I want to find which of the 8 crystals of space group R3m that contain sulfur reaches a minimum direct gap of 1.38 eV, within 0.07 eV. To answer this I calculate one candidate at a time with HSE03 in VASP 6.6.1. The crystal structures were relaxed beforehand with PBEsol. The mean atomic mass is already known for every candidate and is listed below.

| candidate | mean atomic mass (u) |
|---|---|
| SnPb4TeS4 | 120.3 |
| Be3CdSeS3 | 39.3 |
| CdHgS2 | 94.3 |
| CdHgSeS | 106.0 |
| Cd2SnPb2S5 | 91.8 |
| Zn3Cd2S5 | 58.1 |
| CdZnS2 | 60.5 |
| MgCdS2 | 50.2 |

Earlier results for crystals of space group R3m that contain sulfur show that those with a higher mean atomic mass mostly have a smaller minimum direct gap. This relation guides the choice among the candidates. The first candidate is CdHgS2, with a minimum direct gap of 0.96 eV. That is too low, so the next candidate should have a lower mean atomic mass. I chose Cd2SnPb2S5, whose mean atomic mass is 91.8 u. It gives 0.97 eV. Below the target, so next comes CdZnS2, whose mean atomic mass is lower at 60.5 u. It gives 2.30 eV. Result: no match. Based on the results so far and the search rule, the crystal I am looking for should have a mean atomic mass between 60.5 u and 91.8 u, but none of the untried candidates falls in that range. The closest was Cd2SnPb2S5, at 0.97 eV. Total effort: three runs.